We run GPAW with PBEsol+D3(BJ) on MgZnSe2 (P-6m2) and change the strain along [0001] under uniaxial stress until the density lands on 4.576 g/cm³, within 0.004 g/cm³. The settings we can actually compute are 0, +1, +2 and +3 %, and that is the full list.

We begin with 0 %, which gives 4.601 g/cm³. Right now we are too high. Here the physics helps: stretching a crystal usually lowers its density. That points us to +2 %, which gives 4.548 g/cm³. The linear estimate from the last two runs puts the target at about +0.9 %. So we go to +1 %, the nearest setting we have, which gives 4.574 g/cm³. That falls inside the tolerance around the target, and we are done after three runs.